Among 11 crystals that contain niobium, we look for a density of 5.9 g/cm³, allowing 0.2 g/cm³. Candidates are calculated one after another with SevenNet-l3i5 in SevenNet. The candidates and their known mean atomic mass are as follows.

```
candidate	structure	mean atomic mass (u)
NbRu	R-3m	97
Sr3NbGaO7	I4mm	45
NbVSiC	R3m	46
BaCa3Nb2Al2O12	I4mm	34
Li2TaNbO6	P4/mmm	38
Nb4AsP3	C2	67
KNb2BiO6	P4/mmm	53
TaNbB2	Amm2	74
MgNb2Pb3O9	P-3m1	65
NbBiO4	I-4m2	61
NbMnFe4	P-6m2	62
```

Among crystals that contain niobium, a higher mean atomic mass has mostly gone with a higher density in earlier results. We use this to pick candidates.

The first result, for NbMnFe4, is 8.1 g/cm³. To bring the value down, the search moves to a lower mean atomic mass and takes Sr3NbGaO7 (45 u), which gives 5.2 g/cm³. Drawing a straight line through the latest two results gives a mean atomic mass of about 49 u. We calculate NbVSiC (46 u) and obtain 6.0 g/cm³. That matches the target of 5.9 g/cm³, so this is the crystal sought.